The task for GeSb2Te4 (single layer) is to find the biaxial strain in its plane that brings its minimum direct gap to 0.55 eV, within 0.01 eV, using PBEsol calculations in Quantum ESPRESSO. Runs can be done at -0.75, 0, +0.75 and +1.5 % only.

First run at 0 %: 0.53 eV.

Below target so far. To find out which way to go, the next run is at +1.5 % and gives 0.47 eV.

The target should fall at about −0.50 %, going by a straight line through the last two runs. −0.75 % is the nearest available choice and gives 0.56 eV.

Close enough to 0.55 eV. Done after three runs.